The question here is at which biaxial strain in the (100) plane the density of ZrSi2GeO8 (P2/m) reaches 5.031 g/cm³, within 0.010 g/cm³. Calculations with rigid-ion Morse in LAMMPS answer it. Since the calculations can only be done at -2, -1, 0, +1 and +2 %, the question really comes down to which of these settings gets closest.

A first run at 0 % gives 4.979 g/cm³. The current result is too low, and stretching a crystal usually lowers its density. Putting those two together, the next setting to try was −2 %. It gave 5.083 g/cm³.

The last two points, joined by a straight line, hit the target at about −1.0 %. The nearest setting to that is −1 %, which comes out at 5.031 g/cm³. That is within the tolerance, so the search stops here.